Search over shear strain between [100] and [001] for a target maximum zone-centre phonon frequency without LO shift in HfSi2SnO8 (I-4m2)

Using PBE in VASP, the shear strain between [100] and [001] is varied until the maximum zone-centre phonon frequency without LO shift of HfSi2SnO8 (I-4m2) lies within 1 cm⁻¹ of 975 cm⁻¹. Runs are possible at 0, +1.5, +3 and +4.5 % only, so the answer has to be one of these settings.

A first run is made at 0 % and gives 969 cm⁻¹. With the first setting already at the limit of the range and its result too low, every remaining candidate lies on one side. Next in line is +1.5 %, with a result of 970 cm⁻¹. Further along in the same direction, the run at +4.5 % gives 983 cm⁻¹. Linear estimation from the last two runs gives about +2.7 %. At +3 %, the closest setting available, the result is 975 cm⁻¹. With this value inside the tolerance, the search stops after four runs.